Goal: a band gap of 0.532 eV (within 0.010 eV) for GaCuSe2 (I-42d), to be reached by adjusting the biaxial strain in the (001) plane. All runs used r2SCAN in VASP. Only the settings -1.2, 0, +1.2 and +2.4 % were available for runs.

The first run, at 0 %, gave 0.560 eV. Too high. With only one point the direction was not known, so a second run followed at -1.2 %, giving 0.618 eV. The last step went the wrong way, so the next run was at +2.4 %, on the other side. It gave 0.461 eV. From a straight line through the last two points, the target lay at about +0.8 %. At +1.2 %, the nearest available setting, the result was 0.507 eV. The search stopped without success. Runs at the neighbouring settings 0 % and +1.2 % fell on either side of the target, 0.532 eV, both outside the tolerance. +1.2 % was the closer, with 0.507 eV. By linear interpolation the target corresponded to about +0.6 %.